The question was which of 10 crystals that contain zinc would reach a mean nearest-neighbour distance of 1.9552 Å, to within 0.0300 Å. To answer it, the mean nearest-neighbour distance was calculated for one candidate after another with PET-OMAD-S, using UPET.

Before the search began, the mean atomic mass of each candidate was known. It is given below.

| candidate | structure | mean atomic mass (u) |
|---|---|---|
| ZnGeP2 | I-42d | 50 |
| Zn4TeSe2S | I-4 | 72 |
| K4ZnBiAs | R3m | 72 |
| Zn3CdHgTe5 | Cc | 115 |
| ZnO | P4_2/mnm | 41 |
| Zn2Hg2Te3Se | R3m | 124 |
| ZnBeTeSe | P222_1 | 70 |
| ZnSnN2 | R3m | 53 |
| ZnCd2SeS2 | Imm2 | 72 |
| ZnCdC4S4N4 | I-4 | 29 |

Earlier results for crystals that contain zinc showed that those with a higher mean atomic mass mostly had a larger mean nearest-neighbour distance, and this was used to guide the choice of candidates.

I started with ZnSnN2, which gave 2.0397 Å. Because the result was too high, the search turned to a lower mean atomic mass. ZnO, with a mean atomic mass of 41 u, gave 1.9380 Å. Since this was close enough to 1.9552 Å, this crystal was the one looked for and the search ended after two runs.